At which biaxial strain in the (001) plane does the isotopically pure lattice thermal conductivity at 300 K of RuAs2 (Pnnm) reach 44.41 W/(m K), within 0.90 W/(m K)? We answer this with PBEsol calculations in VASP 6.6.1. The choice is limited to -1, 0, +1 and +2 %, the only settings at which runs can be made.

Start with 0 %: the result is 38.22 W/(m K). That is too low, and one run does not show which way to go, so we try +1 %. It gives 32.27 W/(m K). A straight line through the last two runs reaches the target at about -1.0 %. The nearest available setting is -1 %, which gives 44.34 W/(m K). That is close enough to 44.41 W/(m K), so we stop.